The aim is to find, among 11 films with (11-20) faces, one with an ionisation energy of 3.875 eV to within 0.060 eV. Candidates are calculated one after another using PBEsol in GPAW. Values of the band gap, taken from earlier calculations, are shown for every candidate in the table.

| candidate | crystal structure | film | band gap (eV) |
|---|---|---|---|
| SiGe(11-20) | R-3m | 3.9 Å, H-capped | 2.0 |
| Zn2AsI(11-20) | P3m1 | 8.3 Å | 1.6 |
| Cd2PCl(11-20) | R3m | 4.3 Å | 2.0 |
| MgZrSb2(11-20) | R-3m | 4.0 Å | 0.9 |
| GaInAsP(11-20) | P3m1 | 4.1 Å | 1.7 |
| LiAgCl2(11-20) | R-3m | 7.4 Å | 2.5 |
| AlGaSbP(11-20) | R3m | 4.1 Å | 1.7 |
| Cs2TiBr3Cl3(11-20) | R3m | 7.4 Å | 1.9 |
| KBrF6(11-20) | R-3 | 7.6 Å | 3.9 |
| AlAs(11-20) | wurtzite | 8.1 Å | 1.6 |
| AlWN2(11-20) | P3m1 | 5.9 Å | 0.3 |

For films with (11-20) faces, earlier results indicate that the ionisation energy is mostly higher where the band gap is larger. This trend guides the choice.

1. First in line is LiAgCl2(11-20). Its calculated ionisation energy is 5.855 eV.
2. A smaller band gap is needed after this high result, and MgZrSb2(11-20), at 0.9 eV, is calculated next, giving 5.114 eV.
3. This is too high, so a crystal with a smaller band gap comes next: AlWN2(11-20), whose band gap is 0.3 eV. It gives 3.896 eV.

In total three runs were needed to find the crystal that was looked for.